### Identifying a crystal with a target formation energy among crystals that contain strontium

We sought, among 10 crystals that contain strontium, a crystal with a formation energy of -2.804 eV/atom to within 0.100 eV/atom. Candidates were calculated one after another with PBEsol using ABINIT 10.8.3.

Earlier calculations provide the volume per atom for all candidates, as summarised below.

```
candidate   structure  volume per atom (Å³)
SrLi2Ta2O7     I4/mmm                11.704
SrInAs           P3m1                29.108
BaSrHf2O6        Imm2                13.865
SrGaCuP2        I-4m2                18.650
BaSr2Hg3        P-3m1                31.621
SrCO3            R-3c                14.193
SrZrO3           Imma                13.686
BaSrZnWO6       F-43m                12.806
Sr2HfPbO6      P4/mmm                14.377
Sr2TiSnO6        Pmm2                12.673
```

The choice of candidates was guided by earlier results for crystals that contain strontium, in which a larger volume per atom mostly goes with a higher formation energy.

The first candidate, SrInAs, gives a formation energy of -0.697 eV/atom. Since the result is too high, SrCO3, whose volume per atom is smaller at 14.193 Å³, was calculated next, giving -2.324 eV/atom. The value lies above the target. The next candidate, Sr2TiSnO6, has a smaller volume per atom of 12.673 Å³ and gives -2.750 eV/atom. The result lies within the tolerance, and this crystal is therefore the one sought.